Here we search 13 crystals of four elements for one with a longitudinal speed of sound of 6.24 km/s, accepting a deviation of 0.10 km/s. The calculations, made one candidate at a time, use MACE-MPA-0 in MACE.

The following table gives the volume per atom for every candidate. These values were obtained in earlier calculations.

| candidate | structure | volume per atom (Å³) |
|---|---|---|
| V3CrMoN5 | P3m1 | 8.9 |
| Al4Bi3AsO12 | R3m | 11.8 |
| MnFe2Co2Ni7 | P2/m | 11.3 |
| AlGaIn2O6 | P-6m2 | 11.6 |
| Mg2SiGeAs4 | I-4 | 24.8 |
| Li2PbAsN | P4/mmm | 16.3 |
| ScGaCu2O4 | P-6m2 | 12.4 |
| LaYTi2O6 | P4/mmm | 12.1 |
| Zn8SeS6O | F-43m | 19.5 |
| HfZn2GeO6 | R3 | 10.9 |
| CoNi2Si3Ge3 | Imm2 | 14.5 |
| LiNbSO | Pmm2 | 16.0 |
| Zr2Hf3TiN6 | Cm | 11.6 |

For crystals of four elements, earlier results suggest a simple rule: where the volume per atom is larger, the longitudinal speed of sound is mostly lower. We let this rule guide the search.

To begin with, we calculate V3CrMoN5 and find a longitudinal speed of sound of 8.06 km/s. We are above the target, so we look for a larger volume per atom. The choice falls on LiNbSO, with 16.0 Å³, which gives 5.52 km/s. The last two results define a straight line, which reaches the target at a volume per atom of approximately 14.0 Å³. The remaining candidate nearest to this is CoNi2Si3Ge3, with 14.5 Å³, and it gives 5.67 km/s. This is too low, so we next choose a crystal with a smaller volume per atom: ScGaCu2O4, whose volume per atom is 12.4 Å³. It gives 6.12 km/s. If we draw a straight line through the last two results, we expect the target near a volume per atom of 11.8 Å³. The closest remaining crystal is Al4Bi3AsO12 (11.8 Å³), which yields 4.76 km/s. Contrary to the rule of thumb, Al4Bi3AsO12 moves the result away from the target. We should keep in mind that other factors besides the volume per atom play a part. Since the value is too low, the next candidate should have a smaller volume per atom. We take HfZn2GeO6 (10.9 Å³) and find 6.19 km/s. This crystal meets the target within the tolerance, which concludes the search.